Among 9 crystals of space group Pmm2, one with a bulk modulus of 22 GPa within 5 GPa is sought. Each candidate is calculated separately using PET-OMat-S in UPET 0.3.1.

From earlier calculations, the volume per atom of each candidate is known. The values are given in the following table.

| candidate | volume per atom (Å³) |
|---|---|
| MnFeNi3Pd3 | 13.1 |
| CoCu5AgPt | 13.0 |
| Al6Co2Ni2CuPt | 12.6 |
| Ta5NbPtIr | 17.4 |
| Al4SbAs2P | 24.4 |
| Ga2InBSb4 | 28.3 |
| GaInBiAs | 31.6 |
| AlNi6Bi | 12.6 |
| SrCaAsI | 45.5 |

For crystals of space group Pmm2, earlier results indicate that the bulk modulus is mostly lower when the volume per atom is larger. This rule guided the next choice. MnFeNi3Pd3 is calculated first. Its bulk modulus is 151 GPa. Because the result is too high, GaInBiAs is calculated next, as its volume per atom of 31.6 Å³ is larger. It gives 40 GPa. The result is too high, so a crystal with a larger volume per atom is chosen next: SrCaAsI, with 45.5 Å³. It gives 19 GPa. This is the crystal being searched for, and the search ends after three runs.